## Selection from crystals that contain manganese by volume per atom

Calculations with PET-OMat-S (UPET) were run on one candidate after the other to find which of 8 crystals that contain manganese has a volume per atom of 10.8 Å³, with a tolerance of 0.5 Å³.

The table that follows gives the mean atomic mass of each candidate, known in advance.

<table>
<tr><th>candidate</th><th>structure</th><th>mean atomic mass (u)</th></tr>
<tr><td>MnBe3AgAu3</td><td>R3</td><td>97.6</td></tr>
<tr><td>MnCuO2</td><td>P-1</td><td>37.6</td></tr>
<tr><td>MnNiSb6</td><td>C2/m</td><td>105.5</td></tr>
<tr><td>Ti2MnIr</td><td>P4/mmm</td><td>85.7</td></tr>
<tr><td>Mn3Co3Ni2N2</td><td>P4mm</td><td>48.7</td></tr>
<tr><td>MnCdSb2</td><td>P4/nmm</td><td>102.7</td></tr>
<tr><td>Zr2VMn4W</td><td>R-3m</td><td>79.6</td></tr>
<tr><td>MnNiO3</td><td>R-3</td><td>32.3</td></tr>
</table>

In earlier results for crystals that contain manganese, a higher mean atomic mass usually came with a larger volume per atom. Candidates were selected with this in mind. Calculation starts with Zr2VMn4W, which gives 14.3 Å³. The value lies above the target. The search therefore moves to Mn3Co3Ni2N2, whose mean atomic mass of 48.7 u is lower, and obtains 10.7 Å³. This matches 10.8 Å³ within the tolerance, and the search ends with this crystal.